## Finding the strain along [001] under uniaxial stress at which BeS (zinc blende) reaches a target uniaxial stress

To find the strain along [001] under uniaxial stress that gives BeS (zinc blende) a uniaxial stress of 0.99 GPa (within 0.20 GPa), I ran a series of LDA calculations in Quantum ESPRESSO. Only the following settings can be run: -1.5, -0.75, +0.75 and +1.5 %.

I started at +1.5 %, which gives 1.96 GPa. The value so far is too high. Since more stretching needs more tensile stress, the next setting to try is +0.75 %, which gives 0.98 GPa. This result is close enough to 0.99 GPa, and the search ends after two runs. Interpolated between the calculated points, the setting for exactly 0.99 GPa is roughly +0.758 %.